Our goal is a crystal with a lattice parameter a of 5.455 Å, allowing 0.040 Å either way. There are 9 crystals with the zinc-blende structure to choose from, and each calculation, done with AM05 in SIESTA, covers one of them. The candidates and their known mean atomic mass are as follows.

```
candidate	mean atomic mass (u)
AlSb	74.4
SiGe	50.4
TaGe	126.8
HgSe	139.8
GaP	50.3
HgS	116.3
HgTe	164.1
AlP	29.0
GaBi	139.4
```

Among crystals with the zinc-blende structure, a higher mean atomic mass has mostly gone with a larger lattice parameter a in earlier results, which tells us where to look.

We start with AlSb, which gives 6.193 Å.

Too high a result points to a lower mean atomic mass, and AlP, at 29.0 u, is calculated next, yielding 5.489 Å.

This crystal fits the target, and the search is done.